Question: at which biaxial strain in the (001) plane does the density of states near the Fermi level of VMoO5 (P4/n) reach 0.255 states/eV per atom, within 0.004 states/eV per atom? We answer this with rev-vdW-DF2 calculations in VASP. Runs can be done at -2.4, -1.2, 0, +1.2 and +2.4 % and nowhere else. Any answer has to come from one of these settings.

Run 1 is at +1.2 % and gives 0.241 states/eV per atom.

The result lies below the target. A second run at -1.2 % should show the direction. It gives 0.192 states/eV per atom.

A straight line through the last two points hits the target near +1.9 %. Running at +2.4 %, the closest setting, gives 0.256 states/eV per atom.

This value is close enough to the target of 0.255 states/eV per atom. The search took three runs.